Our question concerns MgZnO2 (I-42d): which biaxial strain in the (001) plane yields a minimum direct gap of 2.724 eV within 0.006 eV? We proceed by running LAK calculations in VASP. The geometries used here come from an earlier relaxation with PBEsol. Since calculations could be done at -0.75, 0, +0.75 and +1.5 % only, the question must be answered among these values.

At 0 %, the starting point, the result is 2.764 eV.

The value is above the target. With only one point we cannot tell the direction, so we try +1.5 % as well, which gives 2.685 eV.

A linear estimate based on the last two results gives about +0.76 %. The closest setting available is +0.75 %, and there the result is 2.723 eV.

We have thus reached 2.724 eV within the tolerance, and the search finishes here.